# Selection by mean nearest-neighbour distance within a set of crystals of space group P4/mmm

The question is which of 10 crystals of space group P4/mmm has a mean nearest-neighbour distance of 2.680 Å, within 0.030 Å. The mean nearest-neighbour distance is calculated one candidate at a time with r2SCAN in the unnamed code. The table below lists the mean atomic mass of each candidate, which is already known.

| candidate | mean atomic mass (u) |
|---|---|
| Ga2Ru | 80.17 |
| Ta3NbC4 | 85.47 |
| Ca2GaSbO6 | 36.76 |
| Nb5Co4W | 88.41 |
| Sn3PbSeS3 | 92.31 |
| Ti2Al5Mo | 40.82 |
| AlFe6SnC2 | 50.48 |
| Al2CuRu | 54.64 |
| ZrVB2 | 40.95 |
| Ba2TiSnO6 | 53.72 |

Within crystals of space group P4/mmm, the mean atomic masses and mean nearest-neighbour distances from earlier results mostly rise together. A higher mean atomic mass thus points to a larger mean nearest-neighbour distance. This guides which candidate is tried next.

Candidate one is Ba2TiSnO6. Its calculated mean nearest-neighbour distance is 2.170 Å. Too low, so we move to a higher mean atomic mass. The candidate is Nb5Co4W, at 88.41 u. The calculation yields 2.662 Å. This crystal fulfils the target of 2.680 Å. The search is complete.